Finding the strain along [100] under uniaxial stress that gives Nb2O5 (Cmmm) a chosen band gap

Our task is to find the strain along [100] under uniaxial stress for which the band gap of Nb2O5 (Cmmm) comes to 1.468 eV, allowing a deviation of 0.004 eV. The calculations are done with PBEsol in VASP 6.6.1. Runs were not possible at arbitrary settings. We could use -0.8, 0, +0.8 and +1.6 % and no others.

A first run at 0 % returns 1.500 eV.

That is higher than we want. One run alone does not show which way the setting should change, so a second run follows at +0.8 %, giving 1.470 eV.

This result meets the target within the tolerance, so we stopped the search at this point.